Search over pressure for a target electronic permittivity of SrTiO3 (cubic perovskite)

I wanted to find the pressure at which SrTiO3 (cubic perovskite) had an electronic permittivity of 6.239, to within 0.005, and ran PBEsol calculations in Quantum ESPRESSO 7.5 to find it. I was limited to runs at 0, 4, 8, 12 and 16 GPa, so no intermediate settings were tried.

I started at 0 GPa, which gave 6.303. The result from the first run, made at an end setting, was too high. Because no setting existed past that end, the search could only continue in one direction, and 4 GPa gave 6.269. The last two runs, joined by a straight line, pointed to about 7.5 GPa. The closest setting I could use was 8 GPa, and it gave 6.240. Since that was close enough to 6.239, no further runs were needed.